The question considered here is at which pressure the volume per atom of ScAlGa2N4 (P3m1) reaches 11.8 Å³, to within 0.1 Å³. It is answered by calculations with WC in GPAW 26.7.0. It should be understood that results can be obtained solely at 0, 4, 8 and 16 GPa.

The search begins at 0 GPa, where the value obtained is 12.1 Å³. The next run uses 4 GPa and gives 11.8 Å³. This setting was chosen because the value so far was too high, and pressure lowers the volume per atom. This value lies within the tolerance, so no further runs are needed.